For Bi2Te2Se (single layer), a film height of 7.360 Å is wanted, with a tolerance of 0.020 Å. The biaxial strain in its plane is changed from run to run, and the film height is calculated each time with PBEsol in VASP 6.6.1. It should be kept in mind that runs are possible at -2, -1, 0, +1 and +2 % and at no other settings.

At 0 %, the first run gives 7.207 Å.

Here the result lies too low. To find out which way to go, a second run is needed, and it is made at +1 %. A value of 7.128 Å is obtained.

A linear estimate from the last two runs puts the target at about -1.9 %. Since the nearest setting that can be used is -2 %, the next run is made there. It gives 7.364 Å.

The difference from the target, 7.360 Å, is now within the tolerance, so the search can be ended.